To see where the mean nearest-neighbour distance of Zr2SiC (Pmc2_1) comes to 2.314 Å within 0.003 Å, I varied the share of Zr replaced by Hf and calculated each case with MACE-MPA-0 in MACE. The settings available to me are 0, 25, 50, 75 and 100 %, and nothing in between.

Starting at 25 %, I got a value of 2.324 Å. That is too high, and from one run I couldn't tell which way to go, so I tried 75 % next. It gave 2.306 Å. From a linear estimate based on the last two results, the target should lie near 53 %. I ran the closest available setting, 50 %, and got 2.308 Å. I ended without a setting that works. 25 % and 50 % are adjacent settings whose results bracket 2.314 Å, yet both miss the tolerance. 50 % comes closest at 2.308 Å, and interpolating linearly puts the target near 41 %.